At which biaxial strain in the (0001) plane does the density of Ru2Mo2P3C (P3m1) come to 7.571 g/cm³, within 0.010 g/cm³? We settle this by calculations with PBE in VASP. Calculations are available only at the following settings: 0, +0.75, +1.5 and +2.25 %.

A first calculation at 0 % yields 7.794 g/cm³. The value so far is too high. Since stretching a crystal usually lowers its density, the next setting to try is +1.5 %, which gives 7.648 g/cm³. Following a straight line through the previous two results leads to about +2.29 %, so the next run is at +2.25 %. It gives 7.577 g/cm³. With that, the target is met within the tolerance, and the search ends.